## Finding the biaxial strain in the (100) plane that gives Sc6GaN7 (Immm) the density we want

Our goal here is a density of 4.770 g/cm³ for Sc6GaN7 (Immm), within 0.007 g/cm³. We vary the biaxial strain in the (100) plane and calculate each setting with PBEsol in VASP 6.6.1. We can only run calculations at -1, -0.5, 0, +0.5 and +1 %, so those are the settings we have to work with.

The first run, at 0 %, gives 4.730 g/cm³. Right now we are too low. Here the physics helps: stretching a crystal usually lowers its density. That points us to -1 %, which gives 4.803 g/cm³.

If we draw a straight line through the last two points, it reaches the target near -0.55 %. We run the closest available setting, -0.5 %, and get 4.766 g/cm³. We now hit 4.770 g/cm³ within the tolerance, which finishes the search after three runs.